### Finding a crystal with the required density among crystals with the rock-salt structure

Problem: which of the 14 crystals with the rock-salt structure has a density of 9.364 g/cm³, to within 0.200 g/cm³? The density is calculated with PBE+D3 in CP2K, one candidate at a time. Known values of mean atomic mass for the candidates:

```
candidate,mean atomic mass (u)
LuSe,126.97
BP,20.89
BaO,76.66
SrO,51.81
LaSe,108.94
MgS,28.18
InAs,94.87
LiI,66.92
BaTe,132.47
CaO,28.04
LuTe,151.28
AgCl,71.66
ZnO,40.69
CsF,75.95
```

We are guided by earlier results for crystals with the rock-salt structure: where the mean atomic mass is higher, the density is mostly higher as well. Candidate 1 is InAs, with a density of 6.745 g/cm³. Since the value falls short of the target, we choose a higher mean atomic mass: LuTe (151.28 u), which gives 9.245 g/cm³. That is close enough to the target, so this crystal is the answer.